## Finding the biaxial strain in the (001) plane that gives La4Y2O9 (C2/m) the required band gap

To find the biaxial strain in the (001) plane that gives La4Y2O9 (C2/m) a band gap of 3.667 eV (within 0.007 eV), we ran a series of PBEsol calculations in VASP 6.6.1. For this question, the choice is limited to -2.25, -1.5, -0.75 and 0 %, since those are the only settings at which runs are possible.

Run 1 is at −2.25 % and yields 3.612 eV. We began at the edge of the range of settings, and the value fell short. The search can only continue on the remaining side, and the next candidate is −1.5 %, giving 3.663 eV. This is acceptably close to the target of 3.667 eV, so the search is complete.